### The biaxial strain in the (0001) plane at which ZnCdHgS3 (P3m1) reaches a chosen maximum zone-centre phonon frequency without LO shift

The question was at which biaxial strain in the (0001) plane the maximum zone-centre phonon frequency without LO shift of ZnCdHgS3 (P3m1) comes to 454 cm⁻¹, within 1 cm⁻¹. I answered it by calculations with Stillinger-Weber in LAMMPS 22 Jul 2025. As it stands, we can compute results at -3.6, -2.4, -1.2 and 0 % and at no other settings.

At -1.2 %, the first calculation gave 450 cm⁻¹. Since the value was too low and the direction was not yet known, I made a second run at 0 %, obtaining 444 cm⁻¹. A linear estimate based on the last two runs gives about -2.0 %, so I took the nearest available setting, -2.4 %. It gave 454 cm⁻¹. As this is within the tolerance, no further runs were needed. The search took three runs in total.